A target maximum zone-centre phonon frequency without LO shift among crystals of space group R3m

For 12 crystals of space group R3m, SevenNet-0 calculations in SevenNet determine the maximum zone-centre phonon frequency without LO shift one crystal at a time until one matches 590.6 cm⁻¹ within 20.0 cm⁻¹.

Earlier calculations supply these values of the bulk modulus for the candidates:

```
candidate    bulk modulus (GPa)
Ga5SbP2N2                    60
TaNbC                       235
HfTiC                       126
TiTaSiC                     184
TiNb3CN3                    284
Na2Li2TeSe                   22
Al2In2SbAs3                  51
Zn3Cu2O5                    127
AlCuO2                      125
AlGaIn3P5                    63
Si5Ge2Pb                     56
Zr2SnPbO6                   102
```

Among crystals of space group R3m, a higher bulk modulus mostly goes with a higher maximum zone-centre phonon frequency without LO shift, according to earlier results. The search uses this to pick candidates. The search begins with AlGaIn3P5, which gives 390.8 cm⁻¹. To raise the value, the next candidate is TiTaSiC, with a higher bulk modulus of 184 GPa. It gives 596.1 cm⁻¹. With this result inside the tolerance, the search is complete.